Question: at which strain along [0001] under uniaxial stress does the mean nearest-neighbour distance of ZnTe (P6_422) reach 2.696 Å, within 0.001 Å? Answered by calculations with PET-MAD-S 1.6 in UPET 0.3.1. Runs can be made only at 0, +0.75, +1.5 and +2.25 %.

Starting at 0 %: 2.693 Å. The value is too low. Given that stretching a crystal usually moves its atoms apart, the appropriate next setting is +0.75 %. The run with +0.75 % gives 2.696 Å. This is close enough to the target, and the search ends here after two runs.